# Finding the pressure that gives Ga2S3 (Cc) a chosen lattice parameter b

The task is to find the pressure at which Ga2S3 (Cc) has a lattice parameter b of 6.2438 Å. A result within 0.0200 Å counts. We use PBEsol in the unnamed plane-wave code. Keep in mind that we cannot pick any setting we like. Runs exist for 0, 2, 4 and 8 GPa and nothing else.

We start at 0 GPa. The result is 6.3926 Å. So far the value is too high. Since pressure usually shortens the lattice parameters, the search moves to 2 GPa. That run gives 6.2779 Å. Right direction, too small a step. We continue to 4 GPa. There the value is 6.1923 Å. None of the settings gives a result within the tolerance. The target of 6.2438 Å is bracketed by the neighbours 2 GPa and 4 GPa. Of these, 2 GPa comes closest, with 6.2779 Å. If we join the two results by a straight line, the target sits at about 2.8 GPa.